The target is a mean nearest-neighbour distance of 2.00 Å, within 0.02 Å, and the candidates are 11 crystals of three elements. Calculations with SevenNet-0 in SevenNet are run for one of them at a time. The following table shows the mean atomic mass, which is known for every candidate.

```
candidate  structure  mean atomic mass (u)
MgTiO3           R32                 24.03
HfTiO4        P4/mmm                 48.39
Cu2BrCl       Pmc2_1                 60.61
LiNbS2         P-6m2                 40.99
ZrNbFe4        F-43m                 67.92
HfCrC2          R-3m                 63.63
FeNi2Ge       P4/mmm                 61.47
SrZn2P2        P-3m1                 56.07
Zn3CdO4         Imm2                 46.57
CdSnSe2       P4/mmm                 97.27
CaAlF5          C2/c                 23.15
```

In earlier results for crystals of three elements, the mean atomic mass and the mean nearest-neighbour distance mostly rise together: a higher mean atomic mass tends to come with a larger mean nearest-neighbour distance. This informs which candidate we take. For Cu2BrCl, the first candidate, the mean nearest-neighbour distance is 2.36 Å. That is too high, so we turn to a crystal with a lower mean atomic mass: LiNbS2, whose mean atomic mass is 40.99 u. It gives 2.51 Å. With LiNbS2, the value went the wrong way despite the rule of thumb. Evidently the mean atomic mass is not the only factor, and the search goes on. Since the value is too high, we pick a candidate with a lower mean atomic mass. That is CaAlF5, at 23.15 u, which yields 1.87 Å. From a linear estimate based on the last two results, the target lies at a mean atomic mass of about 26.77 u. The nearest remaining candidate, MgTiO3 with 24.03 u, gives 1.99 Å. With this crystal the target of 2.00 Å is met, and the search ends after four runs.